### A search among films that contain phosphorus for a chosen electron affinity

This section describes a search among 10 films that contain phosphorus for an electron affinity of 4.19 eV, allowing 0.01 eV. Candidates are calculated one at a time with r2SCAN+D4 in VASP 6.6.1. The crystal structures used here had been relaxed beforehand with PBE.

The following table gives the band gap for each candidate. All values come from earlier calculations.

\begin{tabular}{lrrr}
\hline
candidate & crystal structure & film & band gap (eV) \\
\hline
Al4SbAs2P(11-20) & – & 8 Å, Sb at the surface & 1.22 \\
Al2PN(110) & – & 8 Å, N at the surface & 1.01 \\
GaInAsP(11-20) & P3m1 & 6.2 Å & 1.31 \\
Al5SbAsP3(100) & – & 8 Å, Sb at the surface & 1.52 \\
Al5As2P3(100) & – & 8 Å, As at the surface & 1.67 \\
Al2AsP(110) & – & 8 Å, As at the surface & 1.52 \\
Al8BiSbAs4P2(11-20) & – & 8 Å, Bi at the surface & 1.17 \\
AlB2P3(110) & Cmc2\_1 & 15.5 Å & 1.12 \\
Al2SbP(110) & – & 8 Å, Sb at the surface & 0.39 \\
AlP(110) & – & 8 Å, P at the surface & 1.79 \\
\hline
\end{tabular}

The search is guided by a trend seen in earlier results for films that contain phosphorus, namely that those with a larger band gap mostly also have a larger electron affinity. We begin with AlP(110), whose electron affinity comes out at 4.27 eV. Since the value is too high, we choose GaInAsP(11-20), which has a smaller band gap of 1.31 eV. The calculation yields 4.31 eV. Here the rule of thumb fails, since GaInAsP(11-20) lies further from the target than before. Other factors besides the band gap play a part, and the search continues. To bring the value down, the next candidate is Al2PN(110), with a smaller band gap, namely 1.01 eV. Its result is 4.12 eV. If the value changed linearly with the band gap, the target would lie at about 1.12 eV. Of the candidates still open, AlB2P3(110) (1.12 eV) is the closest, and it gives 4.05 eV. For AlB2P3(110) the value has moved the wrong way, although the band gap suggested otherwise. This is a reminder that the band gap is only a rough guide, and the search continues. We are below the target, so a crystal with a larger band gap comes next. For Al4SbAs2P(11-20), with 1.22 eV, the value is 4.19 eV. This crystal therefore meets the target of 4.19 eV within the tolerance, and the search ends after five runs.